The aim is to find, among 10 crystals of space group P-62m that contain magnesium, a crystal whose Young's modulus is 36 GPa to within 3 GPa. Candidates were calculated one after another using PET-OMat-S in UPET 0.3.1. Earlier calculations provide the mean nearest-neighbour distance for every candidate, as given in the following table.

| candidate | mean nearest-neighbour distance (Å) |
|---|---|
| Mg10InPb | 3.1918 |
| LaMgTl | 3.1480 |
| LiMgP | 2.5620 |
| Mg10ZnPb | 3.1112 |
| LaMgGa | 3.0254 |
| MgCuP | 2.4999 |
| MgAgP | 2.6391 |
| LiMg10Pb | 3.1597 |
| YMgPt | 2.8525 |
| LiMg2 | 3.0927 |

Within crystals of space group P-62m that contain magnesium, the mean nearest-neighbour distance and the Young's modulus have mostly moved in opposite directions in earlier results, those with a larger mean nearest-neighbour distance having a lower Young's modulus. The next candidate is chosen accordingly.

The first candidate is MgCuP, whose Young's modulus comes out as 124 GPa. To lower the result, a candidate with a larger mean nearest-neighbour distance is needed. Mg10InPb, at 3.1918 Å, gives 31 GPa. The last two results define a straight line. It reaches the target at a mean nearest-neighbour distance of about 3.1546 Å. Among those left, LiMg10Pb is closest, at 3.1597 Å, and gives 39 GPa. This is the crystal that was looked for, and the search concludes after three runs.